The task is to find the pressure at which WS2 (P6_3/mmc) has a density of 8.25 g/cm³, within 0.02 g/cm³. The calculations use PBE+D3(BJ) in VASP. Results can be obtained at 0, 1, 2 and 3 GPa only.

The first run, at 1 GPa, gives 8.02 g/cm³.

So far the value is too low. It is known that pressure raises the density. This points to 3 GPa as the next setting. The result is 8.25 g/cm³.

This matches the target of 8.25 g/cm³ within the tolerance. The search stops here.